We want the lattice parameter a of K2CuBiBr6 (Fm-3m) to come to 10.63 Å, within 0.02 Å, by changing the pressure. Calculations with PBE in VASP show when it does. Only the settings 0, 1, 2 and 4 GPa are available for runs.

The search begins at 0 GPa, which gives 11.05 Å.
The value is too high. Since pressure usually shortens the lattice parameters, the next setting to try is 1 GPa, which gives 10.92 Å.
From the last two runs, a linear estimate puts the target at about 3.2 GPa. At 4 GPa, the nearest available setting, the result is 10.62 Å.
That is close enough to the target of 10.63 Å, and we are done after three runs.